A target transverse speed of sound among crystals that contain selenium

The search covers 11 crystals that contain selenium. Target: a transverse speed of sound of 2.107 km/s, within 0.010 km/s. Each candidate is calculated in turn, with LDA in CP2K 2026.2. The table lists the volume per atom for each candidate. The values come from earlier calculations.

```
candidate             volume per atom (Å³)
ZnHgTeSe (Pmm2)                     27.575
Sb4TeSe5 (Cm)                       26.653
Pb3Se2S (Immm)                      26.186
Cd2Sn2TeSe3 (P4/mmm)                24.868
InCuSeS (Cc)                        21.890
Zn2SeS (P-4m2)                      20.215
Al4TeSeS2 (Pm)                      24.989
PbSe (rock salt)                    27.054
GaAgSe2 (I-42d)                     23.775
Pb2SeS (P4/nmm)                     25.756
Zn4Te3Se (Pmm2)                     25.890
```

The choice is guided by earlier results for crystals that contain selenium. There, a larger volume per atom usually means a lower transverse speed of sound.

1. Zn2SeS is calculated first. It gives 2.619 km/s.
2. The result is too high. Next is Al4TeSeS2, with a larger volume per atom (24.989 Å³). It gives 2.055 km/s.
3. Fitting a straight line to the last two points gives a volume per atom of about 24.549 Å³. Cd2Sn2TeSe3, at 24.868 Å³, is the nearest match left. It yields 2.104 km/s.

This is the crystal sought. The search ends after three runs.